We look for a crystal among 11 crystals that contain silicon with a longitudinal speed of sound of 8.628 km/s. A result within 0.200 km/s counts. Each candidate is calculated on its own with PET-OMat-S in UPET. Below is the known mean atomic mass for each candidate.

```
candidate      structure  mean atomic mass (u)
Nb3Co3SiGe2        P-62m                 69.87
Zr2Ni4PdIrSi8         Pm                 58.78
Si5Ge               P3m1                 35.51
Si2Ge3Sn3           Fmm2                 78.77
MoSi2C3             P3m1                 31.36
Ni2PtIrSi4            Pm                 77.13
NiPdSiGe          Pmn2_1                 66.46
CrSi2             P6_422                 36.06
Si4GeC5              I-4                 24.50
Si7Sn3C2              Cm                 48.06
FeSi2             P4/mmm                 37.34
```

Earlier results for crystals that contain silicon show a trend. Those with a higher mean atomic mass mostly have a lower longitudinal speed of sound. I used this to choose the next candidate.

1. The search begins with Si4GeC5. Its longitudinal speed of sound is 10.665 km/s.
2. That value is too high. We move to a higher mean atomic mass and take Si7Sn3C2, whose mean atomic mass is 48.06 u. The result is 4.903 km/s.
3. We draw a straight line through the last two results. It meets the target at a mean atomic mass of about 32.83 u. The nearest remaining crystal is MoSi2C3 (31.36 u). Its result is 8.453 km/s.

That matches the target of 8.628 km/s within the tolerance. The search ends with this crystal.